Which strain along [001] under uniaxial stress gives PdPtSe2S2 (P-1) the wanted volume per atom

Question: at which strain along [001] under uniaxial stress does the volume per atom of PdPtSe2S2 (P-1) reach 20.60 Å³, within 0.02 Å³? Calculations with rev-vdW-DF2 in Quantum ESPRESSO answer it. Runs are available only at -3, -2, -1 and 0 %.

The search starts at 0 %. The result is 21.08 Å³. Current value: too high. It is known that stretching a crystal usually gives it more volume. That points to -1 %, which gives 20.92 Å³.

The last two runs, joined by a straight line, point to about -3.0 %. The closest available setting is -3 %, which gives 20.61 Å³. This is within the tolerance. The search ends.